**Which biaxial strain in the (11-20) plane gives Mg2SeS (R-3m) the maximum zone-centre phonon frequency without LO shift we want?**

In this exercise, we look for the biaxial strain in the (11-20) plane at which Mg2SeS (R-3m) has a maximum zone-centre phonon frequency without LO shift of 356 cm⁻¹, to within 1 cm⁻¹. The calculations use PBEsol in VASP. The settings you can choose from are -2.4, -1.2, 0, +1.2 and +2.4 %, and nothing in between can be run.

At -1.2 %, the first calculation gives 351 cm⁻¹. Too low so far. Since one run says nothing about the direction, we add a run at 0 %. It gives 345 cm⁻¹. A linear estimate based on the last two runs points to about -2.2 %. We take the nearest available setting, -2.4 %, which gives 356 cm⁻¹. The result is within the tolerance, and the search is finished after three runs.

All runs so far are summarised below, listed in the order in which they were made.

```
strain (%),"max. phonon at Γ, no LO shift (cm⁻¹)"
-1.2,351
0,345
-2.4,356
```